### Searching among crystals of space group Pa-3 for a chosen mean nearest-neighbour distance

Which of 11 crystals of space group Pa-3 has a mean nearest-neighbour distance of 2.54 Å, within 0.02 Å? To answer this, CHGNet 0.3.0 calculations are run in the chgnet package on one candidate after another. Each candidate's mean atomic mass is known from the outset and is listed below.

```
candidate,mean atomic mass (u)
GeSe2,77
MgTe2,93
VS2,38
PdSe2,88
InP,73
SnO2,50
InAs,95
InN,64
CoS2,41
PdSb2,117
ReTe2,147
```

Among crystals of space group Pa-3, earlier results show that those with a higher mean atomic mass mostly also have a larger mean nearest-neighbour distance. This trend guided the choice of candidates.

As a starting point, VS2 is calculated, giving a mean nearest-neighbour distance of 2.24 Å. As this is below the target, the next candidate is GeSe2, whose mean atomic mass of 77 u is higher. Its calculation yields 2.59 Å. A straight line through the last two results puts the target at a mean atomic mass of about 71 u. Of the remaining candidates, InP comes nearest, with 73 u, and it gives 2.55 Å. This value meets the target within the tolerance, so this crystal is the one being looked for.